Aim: find the shear strain between [100] and [010] at which Y2ScInN4 (Pmmm) has a minimum direct gap of 0.543 eV, within 0.009 eV. Calculations with PBE in Quantum ESPRESSO. Runs can be set up at 0, +2.25, +4.5 and +6.75 %. Intermediate settings are not possible.

Starting at 0 %, the result is 0.650 eV. The starting setting was the end of the available range, and its value was too high. The search can move in one direction only. Next: +2.25 %, giving 0.606 eV. From a linear estimate through the last two points, the target lies at about +5.5 %. The nearest setting available is +4.5 %, which gives 0.540 eV. That meets the target 0.543 eV within tolerance. Search stopped after three runs.